**Finding a crystal with a chosen mean nearest-neighbour distance among crystals of space group Cmc2_1**

Task: among 10 crystals of space group Cmc2_1, find one with a mean nearest-neighbour distance of 1.830 Å, within 0.020 Å. I compute one candidate at a time, using CHGNet 0.3.0 in the chgnet package. The mean atomic mass is known in advance for all candidates:

\begin{tabular}{lr}
\hline
candidate & mean atomic mass (u) \\
\hline
MgZnCd2O4 & 47.3 \\
LaTaO4 & 64.0 \\
SrMgF4 & 31.3 \\
MgCd2O3 & 49.5 \\
GaB2P3 & 30.7 \\
Si2N2O & 20.0 \\
AlGaInN3 & 42.3 \\
WP2 & 81.9 \\
NaSi2N3 & 20.2 \\
Al2InP3 & 43.6 \\
\hline
\end{tabular}

I rely on a trend seen in earlier results for crystals of space group Cmc2_1: a higher mean atomic mass usually means a larger mean nearest-neighbour distance.

I begin with MgCd2O3 and get a mean nearest-neighbour distance of 2.132 Å.

Too high. Moving to a lower mean atomic mass, the next choice is NaSi2N3 (20.2 u), which yields 1.838 Å.

This crystal meets the target. Done after two runs.